The aim here is to find the biaxial strain in the (001) plane at which the mean nearest-neighbour distance of Si (diamond) reaches 2.3530 Å, within 0.0010 Å. Calculations with PBE in VASP 6.6.1 provide the answer. Runs are available at -2.25, -1.5, -0.75 and 0 % and at no other settings.

To begin with, a run at 0 % gives 2.3680 Å. So far the result is too high. Physics offers a guide here: stretching a crystal usually moves its atoms apart. Following that hint, the next run uses -0.75 % and yields 2.3606 Å. On a linear estimate, the target lies at about -1.52 %. The nearest setting that can be used is -1.5 %, and it gives 2.3532 Å. This result is close enough to the target of 2.3530 Å, and the search stops.